### Locating a required minimum optical phonon frequency among crystals of space group P3m1

Task: search 11 crystals of space group P3m1 for a minimum optical phonon frequency of 145 cm⁻¹ within 5 cm⁻¹, running PBE in GPAW for one candidate at a time. Start from volume per atom, known for each candidate from earlier calculations.

| candidate | volume per atom (Å³) |
|---|---|
| Zn2Cd2TeS3 | 25.104 |
| Ge7Sn | 25.400 |
| NbSiC2 | 12.342 |
| Al3BiSbP | 27.712 |
| Si4SnC5 | 11.642 |
| MgZnSeS | 23.354 |
| GaAlN2 | 11.436 |
| HgCdSe2 | 30.226 |
| Si3C | 14.908 |
| CuInS2 | 21.971 |
| BeCd2Te2Se | 29.157 |

Guide: in earlier results for crystals of space group P3m1, the minimum optical phonon frequency is mostly lower where the volume per atom is larger.

1. Calculating Si3C first yields a minimum optical phonon frequency of 135 cm⁻¹.
2. This is too low, so a crystal with a smaller volume per atom comes next: NbSiC2, with a volume per atom of 12.342 Å³. It gives 147 cm⁻¹.

The search ends here: this crystal is the one sought, after two runs.